Selecting a crystal from crystals that contain indium by its effective hole mass

The question is which of 10 crystals that contain indium has an effective hole mass within 0.020 mₑ of 0.405 mₑ. Calculations with PBE in Quantum ESPRESSO 7.5 are made for one candidate after another.

Earlier calculations give the band gap of every candidate. These values are collected in the table below.

```
candidate         structure  band gap (eV)
LiInF2               P4/mmm          0.776
Al4InAs2P3              R3m          1.351
Ga3InN4                  Pc          0.956
Y2Sc4AlGa3In2N12         C2          1.810
AlIn4P5                 R3m          0.768
BaIn2SbP             P6_3mc          0.402
ScInO3                  R-3          3.103
ScAlInN3              P-3m1          1.017
Ga2InAsP2             I-4m2          0.525
Ga3InP4                  Pm          0.898
```

Within crystals that contain indium, earlier results show a trend. Those whose band gap is larger mostly have an effective hole mass that is larger. This trend guides which candidate is taken next.

The search starts with AlIn4P5, which gives 0.160 mₑ. Being below the target, this calls for a candidate with a larger band gap. ScAlInN3, at 1.017 eV, gives 0.662 mₑ. A straight line through the last two points indicates a band gap of about 0.890 eV, and Ga3InP4, whose band gap of 0.898 eV is the nearest among the rest, returns 0.216 mₑ. Since the result is too low, Ga3InN4 is chosen next for its larger band gap of 0.956 eV. It yields 0.309 mₑ. The search ended after four runs without a match. The results so far and the rule that guided the search place the wanted crystal at a band gap between 0.956 eV and 1.017 eV. None of the untried candidates has a band gap in that interval. The closest result was that of Ga3InN4, at 0.309 mₑ.